## Screening films that contain cadmium by ionisation energy

Goal: find which of 10 films that contain cadmium has an ionisation energy of 5.205 eV, within 0.030 eV. We calculate the ionisation energy one candidate at a time with revPBE in GPAW 26.7.0. The crystal structures were relaxed beforehand with PBE. From earlier calculations we already know the band gap for every candidate. Here they are:

| candidate | crystal structure | film | band gap (eV) |
|---|---|---|---|
| ZnCdSeS(11-20) | P3m1 | 4.1 Å | 2.6 |
| MgCd2Se3(10-10) | P6_3mc | 11.3 Å | 1.5 |
| CdSe(110) | zinc blende | 4.4 Å | 1.9 |
| CdTe(110) | zinc blende | 11.7 Å | 1.4 |
| Zn3CdS4(11-20) | – | 8 Å, S at the surface | 2.4 |
| Cd2SeS(11-20) | R-3m | 7.9 Å | 0.3 |
| CdS(10-10) | wurtzite | 3.6 Å | 2.2 |
| Zn6Cd2TeS7(11-20) | – | 8 Å, Te at the surface | 2.3 |
| ZnCdTe2(11-20) | R3m | 9.0 Å | 1.7 |
| Zn3CdSe2S2(11-20) | P3m1 | 10.0 Å | 1.8 |

Among films that contain cadmium, a larger band gap mostly goes with a higher ionisation energy in earlier results. We use that to guide the choice.

Run 1 is CdSe(110), and the ionisation energy comes out as 5.674 eV. Too high, so we chose CdTe(110), with a smaller band gap of 1.4 eV. It gives 5.186 eV. This is the crystal we were looking for, found after two runs.